Aim: to find the biaxial strain in the (001) plane at which the in-plane stress of GaIn3P4 (Cm) reaches 1.3 GPa, within 0.2 GPa. Method: PET-OMat-S calculations in UPET. The available settings are limited to -1.5, -0.75, +0.75 and +1.5 %, and each run uses one of these.

First setting: +0.75 %. Result: 0.8 GPa.

The current result is too low. It is known that more stretching needs more tensile stress, so the search moves to +1.5 %, where the value is 1.6 GPa. At this point the search stops without success. The results for the adjacent settings +0.75 % and +1.5 % lie on either side of the target of 1.3 GPa, but neither is within the tolerance. Setting +1.5 % is the closer, with 1.6 GPa. Drawing a straight line between the two results gives about +1.22 % for the target.